**Target band gap in crystals of three elements**

The aim is to find which of 15 crystals of three elements has a band gap of 3.443 eV, within 0.200 eV. The band gap is calculated for one candidate at a time with PBE+D3 in GPAW. All structures had previously been relaxed with LDA.

The following table gives the known mean atomic mass of each candidate.

```
candidate	structure	mean atomic mass (u)
SiGe3O8	Immm	31
Mg3SeS2	P-3m1	36
GaIn2P3	Cm	65
Li5AgCl6	C2/m	30
MgZnSe2	P6_3mc	62
Al2AsP	P3m1	40
MgSiO3	R-3	20
InTlSe2	I4/mcm	119
GaInSb2	P3m1	107
Zn3SeS2	Cc	57
GaIn2P3	Imm2	65
MgSnO3	R-3	38
SiGeO4	I4_1md	27
Al2AsP	P-4m2	40
Si3GeO8	Immm	24
```

The candidates are crystals of three elements. For such crystals of three elements, earlier results link a higher mean atomic mass with a smaller band gap in most cases. The choice relies on this link. MgSiO3 is calculated first and gives 6.392 eV. Since the value is above the target, a crystal with a higher mean atomic mass is chosen next. This is GaIn2P3 (Cm) (65 u), which gives 0.948 eV. The result is too low, so the next candidate has a lower mean atomic mass: SiGeO4, at 27 u. It gives 3.336 eV. This is within the tolerance. The search ends after three runs with this crystal.